Selecting one of the crystals that contain scandium by its minimum direct gap

The task is to find, among 11 crystals that contain scandium, one with a minimum direct gap of 1.110 eV ± 0.030 eV. Candidates are calculated one by one with rev-vdW-DF2 in Quantum ESPRESSO. Earlier calculations give the formation energy for each candidate. They are listed below.

| candidate | formation energy (eV/atom) |
|---|---|
| ScBN2 (Pmm2) | -0.8536 |
| Sc6Sn3Te11Se (Cm) | -0.9553 |
| Sc2GeSb2S7 (P-3m1) | -1.0250 |
| ScSbSe3 (R3m) | -0.9808 |
| ScSbTe2Se (R3m) | -0.7839 |
| ScSiTe3 (P-31m) | -0.6772 |
| ScInH2F2 (R3m) | -1.5615 |
| ScAlSe3 (P3m1) | -1.2943 |
| ScGe2BiTe5 (P3m1) | -0.4397 |
| ScB2N3 (R-3c) | -1.1443 |
| Sc3SbTe4Se2 (Pm) | -1.0870 |

Earlier results on crystals that contain scandium give a trend. Where the formation energy is higher, the minimum direct gap is mostly smaller. The choice of candidate follows it.

1. The search starts with ScAlSe3, whose minimum direct gap is 1.218 eV.
2. The result is above the target, so a crystal with a higher formation energy comes next. This is Sc3SbTe4Se2, with -1.0870 eV/atom. Its result is 0.560 eV.
3. A straight line through the last two results reaches the target at a formation energy near -1.2603 eV/atom. The closest candidate still left is ScB2N3 (R-3c) (-1.1443 eV/atom), which gives 1.174 eV.

The expected range for the formation energy is -1.1443 eV/atom to -1.0870 eV/atom. It follows from the results so far and the rule that guided the search. No untried candidate lies inside it. The closest result was ScB2N3 (R-3c)'s, at 1.174 eV. The search ends here.